# Finding among crystals of four elements a crystal with a target minimum direct gap

The target was a minimum direct gap of 0.531 eV, with a tolerance of 0.100 eV, and the candidates were 11 crystals of four elements. Each run used r2SCAN+D3(BJ)-ATM in the unnamed code and covered a single candidate.

Before the search, we gathered the formation energy of each candidate from earlier calculations:

| candidate | structure | formation energy (eV/atom) |
|---|---|---|
| Zn2SiSnO6 | R3 | -2.03 |
| Al2InBP4 | R3m | -0.31 |
| Ti4BrN4Cl3 | Fmm2 | -1.82 |
| HfSn2Se3S3 | P3m1 | -0.91 |
| Sc2AlIn2N5 | R3m | -1.10 |
| K3Ta2NbO9 | P4/mmm | -2.91 |
| Ga3InAsP3 | Amm2 | -0.45 |
| AlGaInP3 | P3m1 | -0.51 |
| Al2GaIn2Sb5 | R3m | -0.20 |
| Ba2AlSbO6 | P4/mmm | -2.70 |
| Sc2SiGeO7 | Cm | -3.13 |

For crystals of four elements, earlier results indicated that a higher formation energy mostly went with a smaller minimum direct gap. We used this to choose among the candidates. The first candidate was Zn2SiSnO6, whose minimum direct gap came out as 2.923 eV. The last value exceeded the target, so Al2GaIn2Sb5, with its higher formation energy of -0.20 eV/atom, was calculated next, giving 0.285 eV. From the last two results, a linear estimate gave a formation energy of about -0.37 eV/atom. Of those not yet calculated, Al2InBP4 was nearest at -0.31 eV/atom. It gave 0.531 eV. This crystal fell within the tolerance, so the search was complete after three runs.